**Locating a crystal with a set band gap among crystals that contain aluminium**

Objective: a band gap of 3.649 eV ± 0.100 eV among 10 crystals that contain aluminium. Method: mBJ in VASP, one candidate per run. Prior to these calculations, all structures had been relaxed with PBEsol.

Values of mean atomic mass, available for all candidates, are given in the following table.

```
candidate           mean atomic mass (u)
ScAlO3 (C2/m)                       24.0
Al4Ga2Sb3As3 (Cm)                   69.8
Lu2ScAlO6 (P4/mmm)                  51.8
AlGaSbP (P3m1)                      62.4
NbAlO4 (P-42_1m)                    30.6
AlIn2As3 (Cm)                       80.2
Zn2AlIn3O8 (R-3m)                   45.0
Al4GaBN6 (P3m1)                     22.7
YScAl3N5 (Imm2)                     28.5
ScAlCu2O4 (P2/m)                    32.9
```

Guiding rule, from earlier results for crystals that contain aluminium: the mean atomic mass and the band gap mostly move in opposite directions, so a higher mean atomic mass points to a smaller band gap. The first candidate is ScAlO3. Its band gap comes out as 5.546 eV. The result is too high. Zn2AlIn3O8, with a higher mean atomic mass (45.0 u), follows and gives 3.694 eV. That matches the target of 3.649 eV, so this crystal is the one sought. The search is complete after two runs.